Target: an effective electron mass of 1.08 mₑ, tolerance 0.02 mₑ, among 12 crystals that contain antimony. The calculations use r2SCAN+rVV10 in VASP and treat one candidate at a time. A prior relaxation with r2SCAN+D3(BJ) supplies the structures used here.

From earlier calculations, the candidates have the following band gaps:

```
candidate,structure,band gap (eV)
CuSbP2Se6,C2,1.1
BiSbTeSe2,R3m,0.8
Bi4Sb4Te5SeS6,Pm,0.7
Bi2Sb2TeSe2S3,Pm,0.5
BiSbTe2Se,P2_1/m,0.3
BiSb3Te2Se4,Cm,0.6
SbSCl,Pnma,1.8
Bi4Sb4TeSe5S6,Pm,0.3
AgSbP2Se6,C2,1.2
Ge3Sb2O9,P6_3/m,3.5
AuSbP2Se6,C2,1.2
SbSBr,Pnma,1.9
```

For crystals that contain antimony, earlier results link a larger band gap to a larger effective electron mass in most cases. The search uses this to pick candidates.

The first candidate is CuSbP2Se6, with an effective electron mass of 0.60 mₑ.

That is too low, so the next candidate has a larger band gap: SbSBr, at 1.9 eV. It gives 0.41 mₑ.

Contrary to the guide, the result for SbSBr drifts from the target. The band gap is only part of the picture. Since the value is too low, we choose Ge3Sb2O9, whose band gap is larger at 3.5 eV. Its result is 1.08 mₑ.

This crystal is the one the search looks for, and the search ends after three runs.